To find which of 11 crystals of space group I4mm has a shear modulus of 16.51 GPa within 3.00 GPa, I calculated the candidates one by one using UPET 0.3.1 at the PET-OMat-S level. Earlier calculations provide the following values of the volume per atom for the candidates.

| candidate | volume per atom (Å³) |
|---|---|
| Fe2Co2Pt3 | 13.3 |
| Fe2Co2Pd3 | 13.2 |
| CsRbTi4P2C2 | 24.4 |
| Co3Ni2W2 | 12.4 |
| LaInRh2Bi | 23.6 |
| AlNiPt | 13.2 |
| CoCuPt | 13.0 |
| Fe2Co2Ni3 | 11.0 |
| YInAg | 23.7 |
| BaFe2AsP | 19.2 |
| Ta2V2Si4As3P | 15.1 |

The choice was guided by earlier results for crystals of space group I4mm, in which a larger volume per atom mostly came with a lower shear modulus.

1. I began with CoCuPt, which gave 82.41 GPa.
2. As the result was above the target, the next candidate needed a larger volume per atom. YInAg, with 23.7 Å³, gave 22.19 GPa.
3. This is too high, so I turned to a crystal with a larger volume per atom: CsRbTi4P2C2, whose volume per atom is 24.4 Å³. It gave 13.87 GPa.

That places the crystal within the tolerance, and the search among the candidates ended there.